Our goal is a crystal with an elastic constant C12 of 102.04 GPa, allowing 4.00 GPa either way. There are 14 crystals that contain magnesium to choose from, and each calculation, done with PBEsol in VASP 6.6.1, covers one of them.

We start from the mean nearest-neighbour distance of the candidates, which earlier calculations provide:

```
candidate	structure	mean nearest-neighbour distance (Å)
MgZn3O4	P4/mmm	2.122
Ca2MgAsN	P4/mmm	2.417
MgCd2TeS2	P3m1	2.560
MgZnS2	R3m	2.352
MgS	zinc blende	2.446
CaMgS2	R-3m	2.670
Ca2MgSe3	P-3m1	2.843
Mg3Zn2O5	R-3m	2.111
CsMgSb	P4/nmm	3.216
SrMgS2	R-3m	2.734
Mg2FeH6	Fm-3m	1.705
MgP2O6	P4_2/mnm	1.738
KMgP	P4/nmm	2.877
BaMgS2	R-3m	2.808
```

For crystals that contain magnesium, earlier results show the mean nearest-neighbour distance and the elastic constant C12 mostly moving in opposite directions, so a larger mean nearest-neighbour distance suggests a lower elastic constant C12. That guides our choice.

1. As a first try we take MgP2O6. The calculated elastic constant C12 is 215.29 GPa.
2. That's above the target. Next is SrMgS2, whose mean nearest-neighbour distance is larger at 2.734 Å, and it gives 42.28 GPa.
3. From the last two results, a straight line points to a mean nearest-neighbour distance of about 2.390 Å. Among those left, Ca2MgAsN is closest with 2.417 Å. The calculation gives 17.70 GPa.
4. This time the rule of thumb failed: Ca2MgAsN took us further from the target. The mean nearest-neighbour distance alone does not decide the outcome. Being below the target, the result points to a smaller mean nearest-neighbour distance. For Mg3Zn2O5 (mean nearest-neighbour distance 2.111 Å), the calculation gave 103.36 GPa.

That matches the target of 102.04 GPa, so the search ends with this crystal.